## Setting the Poisson's ratio of ZnO (wurtzite) by strain along [0001] under uniaxial stress

At what strain along [0001] under uniaxial stress does the Poisson's ratio of ZnO (wurtzite) come to 0.369, to within 0.001? I looked for it with PBEsol, run in Quantum ESPRESSO 7.5. At the moment the only settings I can compute are 0, +0.75, +1.5 and +2.25 %.

At +0.75 %, the first result is 0.374.
The value is above the target. With a single run the direction is unclear, so I tried 0 %. That gives 0.377.
Drawing a straight line through the last two points puts the target near +2.00 %. The nearest setting I can use is +2.25 %. It gives 0.368.
That is close enough to the target of 0.369, and I stopped there.

Here are all the runs, in the order I made them.

| strain (%) | Poisson's ratio |
|---|---|
| 0.75 | 0.374 |
| 0 | 0.377 |
| 2.25 | 0.368 |